Control of ionisation energy in GaIn3Sb4 (Cm) by thickness of a film with (010) faces

Problem: determine the thickness of a film with (010) faces that gives GaIn3Sb4 (Cm) an ionisation energy of 5.04 eV ± 0.01 eV. Method: r2SCAN, as run in VASP. The structures were not relaxed with the method used here but were obtained earlier with PBE. The admissible settings are 4.6, 6.9, 9.3 and 11.6 Å, and no values between them are computed.

The first run, at 9.3 Å, gives 4.79 eV.

With the value below the target and no trend yet known, the next run is at 6.9 Å. It yields 4.82 eV.

The value moved toward the target without reaching it, so we continue to 4.6 Å. The result is 5.04 eV.

This is within the tolerance, so the search ends.